A search was made for the pressure at which the density of BP (zinc blende) equals 3.179 g/cm³ to within 0.007 g/cm³, using PBE+D4 as implemented in CP2K 2026.2. Only the settings 0, 2, 4, 6 and 8 GPa can be examined, as the runs are restricted to these values.

At 6 GPa, the initial run yields 3.149 g/cm³.

Because pressure raises the density, a result that is too low points to the side of the range where 8 GPa lies, and the run at that setting gave 3.181 g/cm³.

The result of 3.181 g/cm³ at 8 GPa lies within the tolerance, and the search ends after two runs.

The runs suggest, on interpolation, that exactly 3.179 g/cm³ is reached at about 7.87 GPa.